### Ba2SnO4 (I4/mmm): finding the strain along [110] under uniaxial stress that gives a chosen minimum direct gap

Which strain along [110] under uniaxial stress brings the minimum direct gap of Ba2SnO4 (I4/mmm) to 3.164 eV, within 0.003 eV? Calculations with AM05, carried out in VASP 6.6.1, settle this. The crystal structures had been relaxed beforehand with a different method, r2SCAN. The settings open to calculation are -1, 0, +1 and +2 %.

The first run, at 0 %, gives 3.156 eV. The result lies below the target. A single run cannot reveal the trend, so the next run is at +2 %. The value there is 3.070 eV.

The last step went the wrong way. The next run is on the other side, at -1 %, and gives 3.163 eV. With this result the target is met within the tolerance. In total the search took three runs.

The table below lists all runs described above in the order in which they were made.

| strain (%) | minimum direct gap (eV) |
|---|---|
| 0 | 3.156 |
| 2 | 3.070 |
| -1 | 3.163 |